Using tblite with GFN1-xTB, we search for the biaxial strain in the (0001) plane that brings the volume per atom of Ga5In2As7 (R3m) to 24.098 Å³ within 0.050 Å³. Only the settings -1, 0, +1 and +2 % are admissible for the calculations.

We start at 0 % and obtain 24.430 Å³.

−1 % is chosen next because the value is too high and stretching a crystal usually gives it more volume. This run gives 24.108 Å³.

The search is complete after two runs, since this value matches the target within the tolerance.